For 14 crystals of four elements, the aim was to find one with a maximum zone-centre phonon frequency without LO shift of 335.7 cm⁻¹, within 10.0 cm⁻¹. The maximum zone-centre phonon frequency without LO shift was obtained one candidate at a time, with MACE-MPA-0 in MACE.

The table below gives the volume per atom for each candidate, as obtained in earlier calculations.

| candidate | structure | volume per atom (Å³) |
|---|---|---|
| LaAgTeO | P3m1 | 25.938 |
| YSc2Al2P5 | R3m | 18.412 |
| Hf4Al2CO | P-3m1 | 16.067 |
| Fe5CoNi2B8 | Pm | 7.820 |
| Hf6AlSiC4 | P-6m2 | 14.931 |
| Zr2TaNbO8 | P-4m2 | 11.231 |
| AlInAsP | Pmn2_1 | 24.796 |
| ScAl2InSe6 | R3 | 23.086 |
| HfCoSiGe | Pm | 15.822 |
| NbGeAsO6 | P312 | 13.042 |
| SrAl2SnO6 | P-3m1 | 12.363 |
| HfTi2Ta2N5 | R3m | 10.502 |
| Ag2ReMoO6 | R-3 | 12.288 |
| Pd2Pt2Si3Ge | Pm | 15.367 |

Among crystals of four elements, earlier results indicate that the maximum zone-centre phonon frequency without LO shift is mostly lower where the volume per atom is larger. This served as a guide in the search.

1. The first calculation was done for ScAl2InSe6 and gave a maximum zone-centre phonon frequency without LO shift of 266.0 cm⁻¹.
2. Too low a result was obtained, and the next candidate, YSc2Al2P5, was picked for its smaller volume per atom of 18.412 Å³. Its result is 326.7 cm⁻¹.

This crystal is therefore the one that was looked for, and the search was ended there.